This search looks for the share of P replaced by Sb that gives GaP (zinc blende) a lattice parameter a of 6.12 Å, allowing 0.03 Å. All runs are done in VASP with PBEsol. The settings at which a run can be performed are 0, 25, 50, 75 and 100 %, and no intermediate values are available.

At 75 %, the first calculation yields 5.94 Å. The value is too low. With a single run the direction is unknown, so a second run follows at 100 %, giving 6.11 Å. The value is within the tolerance. The search ends.